Our aim is a crystal with a minimum direct gap of 4.8 eV, within 0.2 eV, among 13 crystals of three elements. We calculate candidates one after the other with LDA in VASP. For every candidate, the mean atomic mass is known in advance. The table lists it.

| candidate | structure | mean atomic mass (u) |
|---|---|---|
| AlB5N6 | Cm | 14 |
| Zr5SiN8 | I-4 | 43 |
| Hg2GeSe4 | I-4 | 113 |
| GaTlS2 | P-6m2 | 85 |
| LiBS2 | P3m1 | 20 |
| Si3SnO8 | C2/m | 28 |
| Zn2CdS3 | P3m1 | 57 |
| GaPO4 | P3_121 | 27 |
| Sr2ZrO4 | I4/mmm | 47 |
| Ga2TeSe | P3m1 | 87 |
| Zn5TeS4 | I-4m2 | 58 |
| ScAlO3 | cubic perovskite | 24 |
| Mg4Te3Se | P3m1 | 70 |

Among crystals of three elements, a higher mean atomic mass mostly goes with a smaller minimum direct gap, according to earlier results. The search uses this to pick candidates. For Hg2GeSe4, the first candidate, we get 0.2 eV. Too low. We therefore turn to GaPO4, whose mean atomic mass is lower at 27 u, and obtain 4.8 eV. With this result the crystal matches 4.8 eV, and the search stops after two runs.